This section searches 9 crystals of the NiAs type for a transverse speed of sound of 5.1 km/s, within 0.1 km/s. Calculations are done individually with the unnamed code, using HSE06.

Values of volume per atom for each candidate, from earlier calculations, are listed below.

| candidate | volume per atom (Å³) |
|---|---|
| MoC | 10.2 |
| RhPb | 20.3 |
| BaO | 20.4 |
| PdPb | 21.9 |
| MoAs | 15.8 |
| AuPb | 25.4 |
| AuSn | 23.0 |
| MoP | 14.1 |
| AuSi | 17.9 |

Among crystals of the NiAs type, a larger volume per atom has mostly been found together with a lower transverse speed of sound in earlier results. This trend is used to select candidates. The search starts with MoAs, which gives 3.9 km/s. The result falls short of the target. The next candidate has a smaller volume per atom: MoP (14.1 Å³), which gives 4.8 km/s. Below target. Next is MoC, with a smaller volume per atom (10.2 Å³). Result: 5.1 km/s. The crystal therefore matches the target, and no further candidates are needed.